**Band gap of crystals that contain tin: search for a target value**

The search looks among 10 crystals that contain tin for one with a band gap of 3.61 eV, within 0.10 eV. Candidates are calculated one by one with r2SCAN in VASP 6.6.1. Earlier calculations provide the formation energy of all candidates. They are listed here.

```
candidate,structure,formation energy (eV/atom)
Si3Ge5Sn2C10,C2,0.2533
CaSnF6,Fm-3m,-3.3191
ZrGeSn2Se4S4,C2,-0.6130
CoAgSn2,P-3m1,0.1054
GeSn3Pb3,Cm,0.1315
Sn2Pb3Se5,C2/m,-0.5686
Si4SnC5,Cm,-0.0874
Ca2SnO4,I4/mmm,-2.6183
SnPb3Te4,P4/mmm,-0.4465
YNbV5Sn6,Cmm2,-0.2656
```

Among crystals that contain tin, a higher formation energy has mostly gone with a smaller band gap in earlier results. The search uses this to pick the next candidate.

First, CaSnF6 is calculated: 6.59 eV.

This is too high, so a crystal with a higher formation energy is next: ZrGeSn2Se4S4, at -0.6130 eV/atom. It gives 1.72 eV.

The result falls short of the target. Ca2SnO4, whose formation energy is lower at -2.6183 eV/atom, follows and gives 3.67 eV.

After three runs, Ca2SnO4 gives 3.67 eV, which meets the target of 3.61 eV.